Aim of these runs: find the biaxial strain in the (0001) plane at which the mean nearest-neighbour distance of GaBAsP (R3m) comes to 2.1192 Å within 0.0010 Å. Method: optB88-vdW, program: SIESTA. Runs are possible at -1.2, 0, +1.2 and +2.4 % only, so I have to work with those points.

I start at 0 %, which gives 2.1283 Å. The value so far is too high. Since stretching a crystal usually moves its atoms apart, I moved to -1.2 %, which gives 2.1187 Å. That is inside the tolerance, and I need no further runs. For exactly 2.1192 Å, interpolation between the runs gives a setting of about -1.14 %.